We search 8 crystals that contain barium for a formation energy of -1.02 eV/atom, within 0.09 eV/atom, and calculate the formation energy for one candidate at a time with PBEsol in CP2K. Earlier calculations give the mean nearest-neighbour distance of each candidate, as listed below.

| candidate | structure | mean nearest-neighbour distance (Å) |
|---|---|---|
| BaSiO3 | P2_12_12_1 | 1.8366 |
| Ba2ZrTaO6 | P4/mmm | 2.2086 |
| BaPdO3 | P6_3/mmc | 2.1895 |
| BaSrZrTiO6 | Pmm2 | 2.1479 |
| BaPdS3 | P6_3/mmc | 2.5802 |
| BaNa2MgP2O8 | P-3m1 | 1.7984 |
| Ba2Sr2CaO5 | Cm | 2.5076 |
| BaPdSe3 | P6_3/mmc | 2.7190 |

Earlier results for crystals that contain barium show that those with a larger mean nearest-neighbour distance mostly have a higher formation energy. I use this to guide the choice.

For the first candidate, BaNa2MgP2O8, we obtain -2.60 eV/atom. The value falls short of the target. We therefore try Ba2ZrTaO6, which has a larger mean nearest-neighbour distance of 2.2086 Å, and obtain -3.22 eV/atom. The rule of thumb fails for Ba2ZrTaO6, whose result lies further from the target. Clearly the mean nearest-neighbour distance does not tell the whole story, and the search goes on. With the result below the target, we turn to a larger mean nearest-neighbour distance. The candidate BaPdSe3 has a mean nearest-neighbour distance of 2.7190 Å and gives -0.90 eV/atom. Since the last value is too high, the next candidate is BaPdS3, with a smaller mean nearest-neighbour distance of 2.5802 Å. We obtain -1.03 eV/atom. That is close enough to -1.02 eV/atom, and the search ends with this crystal.